Screening films with (001) faces by their electron affinity

Among 10 films with (001) faces, one is sought whose electron affinity is 4.235 eV within 0.100 eV. Calculations with PBEsol in SIESTA 5.4.2 are run on one candidate after another.

Earlier calculations give the band gap for each candidate:

```
candidate,crystal structure,film,band gap (eV)
CsClO4(001),F-43m,8.1 Å,5.61
LiGaO2(001),I4_1/amd,8.5 Å,1.28
CaBr2(001),rutile,11.0 Å,4.31
ZrO2(001),Pnma,4.8 Å,3.25
Si4Ge(001),C2/m,"8.3 Å, H-capped",1.41
ZrHfO4(001),P2_1/c,10.8 Å,3.55
GeTe(001),rock salt,6.4 Å,0.49
LaNbO4(001),I4_1/a,8.8 Å,3.75
K4NaCl5(001),I4/m,12.3 Å,5.29
BaSe(001),rock salt,13.1 Å,2.17
```

In earlier results for films with (001) faces, the electron affinity was mostly smaller where the band gap was larger. This helps decide which candidate to try.

We start with CsClO4(001) and get 1.401 eV. The result is too low. We move to Si4Ge(001), whose band gap is smaller at 1.41 eV, and get 3.539 eV. The value falls short, so we pick GeTe(001), with a smaller band gap of 0.49 eV. Its result is 4.199 eV. Found it after three runs. The search ends.